At which strain along [001] under uniaxial stress does the mean nearest-neighbour distance of ZrV (CsCl type) come to 2.8948 Å, within 0.0006 Å? Calculations with MACE-MPA-0 in MACE answer this. Runs are possible at -1.2, 0, +1.2 and +2.4 % only.

A first run at 0 % returns 2.8864 Å.

The current value is too low. It is known that stretching a crystal usually moves its atoms apart. This points the search to +1.2 %, and the run there gives 2.8904 Å.

A straight line through the two latest results meets the target near +2.5 %. The closest available setting is +2.4 %, which gives 2.8947 Å.

With this result inside the tolerance, the search concludes after three runs.